**A crystal with a set elastic constant C11 among crystals of space group Pm-3m**

Search over 10 crystals of space group Pm-3m. Target elastic constant C11: 335 GPa within 20 GPa. Each candidate is a separate LDA calculation in SIESTA.

Known formation energies from earlier calculations, listed by candidate:

| candidate | formation energy (eV/atom) |
|---|---|
| Sc3AlN | −1.402 |
| Hf3TaC4 | −1.016 |
| ZrHf3N4 | −2.438 |
| Hf3AlC | −0.541 |
| HfTi3N4 | −2.383 |
| Zr3HfN4 | −2.411 |
| ScGe4Sn3 | −0.007 |
| Ti4C3N | −1.388 |
| ScSn3As4 | −0.367 |
| Nb4C3N | −0.900 |

Guide for this search: among crystals of space group Pm-3m, those with a higher formation energy mostly have a lower elastic constant C11. This comes from earlier results.

The first candidate is Zr3HfN4. Its elastic constant C11 comes out as 638 GPa. The result is above the target. Ti4C3N has a higher formation energy (−1.388 eV/atom) and is tried next. It gives 617 GPa. That is too high. Next comes a crystal with a higher formation energy: ScSn3As4, at −0.367 eV/atom. It gives 193 GPa. By a straight line through the last two points, the target lies at a formation energy of about −0.709 eV/atom. The next pick is Hf3AlC (−0.541 eV/atom), which gives 333 GPa. This is the crystal the search was for. The search ends.